Which of 8 sheets that contain indium has an effective electron mass of 0.48 mₑ, within 0.01 mₑ? To answer this, the effective electron mass is computed with PBE+D3(BJ), using VASP, for one candidate at a time.

The following table summarizes the minimum direct gap of the candidates, as obtained in earlier calculations.

| candidate | form | minimum direct gap (eV) |
|---|---|---|
| Ga3InSe4 | 2 layers | 1.322 |
| InS | 5 layers | 1.370 |
| GaInSe3 | single layer | 0.477 |
| Ga2InSe2S | single layer | 2.036 |
| InBiTe2Se | single layer | 0.816 |
| InBr3 | 2 layers | 2.768 |
| GaIn3Se3S | single layer | 1.763 |
| AlInS3 | single layer | 2.066 |

For sheets that contain indium, earlier results show a general trend: where the minimum direct gap is larger, the effective electron mass is mostly larger. This trend guides the choice.

1. The first candidate is InBiTe2Se, whose effective electron mass comes out as 0.26 mₑ.
2. Since the result is below the target, a crystal with a larger minimum direct gap is chosen next. This is AlInS3, whose minimum direct gap is 2.066 eV, and its result is 0.45 mₑ.
3. Because the last result is too low, the search moves to a crystal with a larger minimum direct gap, namely InBr3 (2.768 eV). The result is 0.48 mₑ.

This is close enough to the target of 0.48 mₑ, and the search among the crystals ends here.